We search 13 crystals of space group Amm2 for a density of 13.1 g/cm³, within 0.4 g/cm³, calculating one candidate at a time with PBEsol in VASP 6.6.1. The mean atomic mass of each candidate is already known and listed below.

```
candidate      mean atomic mass (u)
CuAu                            130
Pd3Pt3Si2Ge                     115
FeNi2W7                         146
Ga2In2SbP3                       73
SnH5CI3N2                        45
Cu6BiSbTe8                      108
NaLiFe2F6                        26
Ga4Ag3                           86
CoNi5Si2Ge                       53
GeSnPb2S6                        80
Al3GaSbAs3                       62
GaInCd4Ag2Se8                    93
KScHf2Se6                        91
```

For crystals of space group Amm2, previous calculations show a trend: the mean atomic mass and the density mostly rise together. A higher mean atomic mass therefore suggests a higher density.

We begin with Al3GaSbAs3. Its density comes out as 4.2 g/cm³. The last value is too low. A higher mean atomic mass points to FeNi2W7, at 146 u, which gives 17.0 g/cm³. The last two results, joined by a straight line, reach the target at a mean atomic mass of about 120 u. Next comes Pd3Pt3Si2Ge, the closest left at 115 u, which gives 13.2 g/cm³. This crystal is therefore the one sought, and the search ends after three runs.